### Search over biaxial strain in the (100) plane for a specified volume per atom of ScAlN2 (P4/mmm)

This memo sets out a search for the biaxial strain in the (100) plane giving ScAlN2 (P4/mmm) a volume per atom of 9.805 Å³ within 0.020 Å³, using PBEsol calculations in GPAW. The settings that can be calculated are -0.8, 0, +0.8 and +1.6 %. Values in between cannot be run.

Starting at +1.6 %, the value obtained is 10.186 Å³. Because stretching a crystal usually gives it more volume, a value that is too high points towards 0 %. That setting is run next and yields 9.928 Å³. A straight line through the last two runs reaches the target at about −0.76 %. The nearest available setting is −0.8 %, which gives 9.802 Å³. That lies within tolerance, and no further runs are needed.